There are 14 crystals that contain copper to choose from. The aim is a band gap of 0.65 eV, within 0.04 eV. Candidates are calculated one after the other with MS2 in GPAW. The crystal structures had been relaxed beforehand with a different method, HSE06. We know the mean atomic mass of each candidate in advance. The table shows these values.

\begin{tabular}{lr}
\hline
candidate & mean atomic mass (u) \\
\hline
Cu2O (Pn-3m) & 47.70 \\
Ga3CuAsPTe2 (I2\_12\_12\_1) & 79.23 \\
Sr2CuAuO4 (C2/m) & 62.47 \\
TiCu2HgS4 (I-42m) & 62.97 \\
Al3CuP2Se2 (P-4m2) & 45.55 \\
CdCu2SiSe2S2 (Fmm2) & 61.21 \\
Al2CuAsTe2 (I-4m2) & 74.61 \\
Ga2CuAgTe2Se2 (C2) & 90.50 \\
Ga2CuAgTe2S2 (C2) & 78.77 \\
Al3CuP2S2 (P-4m2) & 33.82 \\
Al3CuP2Te2 (P-4m2) & 57.70 \\
Al2CuAsSe2 (I-4m2) & 58.40 \\
Cu2ZnSnS4 (I-4) & 54.93 \\
Al2CuAsS2 (I-4m2) & 42.76 \\
\hline
\end{tabular}

We use a rule from earlier results for crystals that contain copper. In these crystals, the band gap mostly falls as the mean atomic mass rises. So a higher mean atomic mass points to a smaller band gap.

1. First, TiCu2HgS4 is calculated. Its band gap is 0.47 eV.
2. This is below the target. A lower mean atomic mass should help. Cu2ZnSnS4 has a mean atomic mass of 54.93 u, and its result is 0.42 eV.
3. The result for Cu2ZnSnS4 moved away from the target. This goes against the rule of thumb. So the mean atomic mass is not all that counts. The search goes on. Since the result is too low, the next candidate has a lower mean atomic mass. It is Al3CuP2Se2, whose mean atomic mass is 45.55 u. The calculation gives 1.13 eV.
4. A straight line through the last two results puts the target at a mean atomic mass of about 51.89 u. Among the remaining candidates, Cu2O comes nearest, at 47.70 u. It gives 0.63 eV.

The result lies within the tolerance. So this is the crystal sought.